## A search among crystals of space group P6_3/mmc that contain sulfur for a prescribed maximum zone-centre phonon frequency without LO shift

The question addressed is which of 10 crystals of space group P6_3/mmc that contain sulfur reaches a maximum zone-centre phonon frequency without LO shift of 448 cm⁻¹, within 10 cm⁻¹. The maximum zone-centre phonon frequency without LO shift is obtained candidate by candidate from PBEsol calculations in VASP. The table below lists the volume per atom of the candidates, taken from earlier calculations.

| candidate | volume per atom (Å³) |
|---|---|
| Hf2SN2 | 13.837 |
| CuInS2 | 22.459 |
| LiAlS2 | 19.233 |
| Zr2SN2 | 14.241 |
| Cs3AgS | 51.554 |
| Ga2CS | 12.979 |
| Na2S | 19.934 |
| CsLiS | 26.772 |
| Nb2SN | 13.190 |
| NaNbS2 | 17.403 |

Since earlier results for crystals of space group P6_3/mmc that contain sulfur show a lower maximum zone-centre phonon frequency without LO shift mostly where the volume per atom is larger, the candidates are chosen with this in view.

Nb2SN is calculated first. Its maximum zone-centre phonon frequency without LO shift is 541 cm⁻¹. This is too high, so a crystal with a larger volume per atom is taken next. The choice is LiAlS2, with a volume per atom of 19.233 Å³, and it gives 660 cm⁻¹. For LiAlS2 the result departs from the target rather than approaching it. The volume per atom therefore cannot be the sole guide, and further candidates are examined. As the result exceeds the target, the next candidate should have a larger volume per atom. CsLiS, at 26.772 Å³, is chosen and yields 360 cm⁻¹. According to a linear estimate based on the last two results, the target corresponds to a volume per atom of about 24.561 Å³. CuInS2, at 22.459 Å³, is the closest candidate remaining and gives 445 cm⁻¹. The calculation for CuInS2 gives 445 cm⁻¹, which meets the target. The search thus ends after four runs.